We search 14 crystals of four elements for one with a formation energy of -1.139 eV/atom, within 0.090 eV/atom. Each candidate is calculated in turn with PBE in VASP 6.6.1.

For guidance, the table below gives the known mean atomic mass of each candidate.

| candidate | structure | mean atomic mass (u) |
|---|---|---|
| Pr7In6Ni5Ge3 | P-6 | 104.1 |
| Cs2AlCuCl6 | P4/mmm | 56.9 |
| ZrTi2Pb3O9 | P-3m1 | 63.5 |
| NaScPBr | R3m | 44.7 |
| TiAl2PbO6 | R32 | 40.5 |
| Mg3CdSe2S2 | P3m1 | 50.9 |
| MgAlInO4 | Imma | 32.9 |
| CsLaNb2O7 | P4/mmm | 51.8 |
| AlGaIn2Sb4 | R3m | 101.7 |
| GaInAg2Te4 | Ama2 | 113.8 |
| MgZnGeO4 | C2/m | 32.3 |
| Al2Ni2PtRu | P4mm | 77.9 |
| CsK3Ta2Cl12 | P-4m2 | 57.6 |
| NbWSiC | R3m | 79.2 |

For crystals of four elements, earlier results suggest that the mean atomic mass and the formation energy tend to rise together. That helps in choosing which candidate to try.

For NbWSiC, the first candidate, the formation energy is -0.175 eV/atom.

The result is above the target. Next is Mg3CdSe2S2, with a lower mean atomic mass of 50.9 u, which gives -1.144 eV/atom.

This crystal is the one we were looking for.